Which of these 12 crystals of space group Pmmm has a volume per atom of 12.90 Å³, within 0.20 Å³? We calculate the volume per atom one candidate at a time, using PBEsol in VASP 6.6.1.

The mean atomic mass of each candidate is already known:

| candidate | mean atomic mass (u) |
|---|---|
| TiTaCoRu | 97.2 |
| ZnFeTe2 | 94.1 |
| MgFePb2O4 | 69.8 |
| CdGeB4 | 38.0 |
| YAl3N4 | 28.2 |
| Fe3Ni5Pt4 | 103.4 |
| Hf3SiO8 | 57.6 |
| MnAlNiIr | 83.2 |
| Zn4Cu2AuRh | 86.1 |
| NiRu3 | 90.5 |
| Fe6Co5Pd | 61.3 |
| BaSrHfTiO6 | 54.7 |

For crystals of space group Pmmm, earlier results show a trend: those with a higher mean atomic mass mostly have a larger volume per atom. The search uses this. First candidate: ZnFeTe2. Its volume per atom is 21.17 Å³. Too high, so we look for a lower mean atomic mass. YAl3N4 has 28.2 u. It gives 10.03 Å³. The last two results, on a straight line, point to a mean atomic mass of about 45.2 u. CdGeB4 (38.0 u) is nearest and gives 10.52 Å³. Linear estimate from the last two results: mean atomic mass near 85.6 u. Closest remaining candidate: Zn4Cu2AuRh, at 86.1 u. Result: 13.35 Å³. A linear estimate puts the target at about 78.5 u in mean atomic mass. The nearest candidate left is MnAlNiIr, with 83.2 u. Result: 12.76 Å³. This is the crystal that was looked for. The search ends after five runs.